# Search over pressure for a target lattice parameter c in Se (C2/m)

At which pressure does the lattice parameter c of Se (C2/m) come to 5.188 Å, within 0.001 Å? The question was answered with r2SCAN calculations carried out in VASP 6.6.1. Runs are available at 0, 0.5, 1 and 2 GPa and at no other settings, which means the setting in question can only be one of these.

A first calculation at 0 GPa yields 5.198 Å. It is known that pressure usually shortens the lattice parameters. With the current value too high, this pointed the search toward 0.5 GPa, and the run there gave 5.193 Å.

From a straight line through the last two runs, the target should be reached at about 1.00 GPa. The next run is therefore made at 1 GPa, the nearest setting available, and gives 5.192 Å. The result moved toward the target without reaching it, so the search goes on to 2 GPa, where the value is 5.186 Å. No available setting met the tolerance. The target 5.188 Å lies between the results for 1 GPa and 2 GPa, which are neighbours among the settings, but neither came close enough. The nearer of the two is 2 GPa, at 5.186 Å, and a straight line between the two results reaches the target at about 1.67 GPa.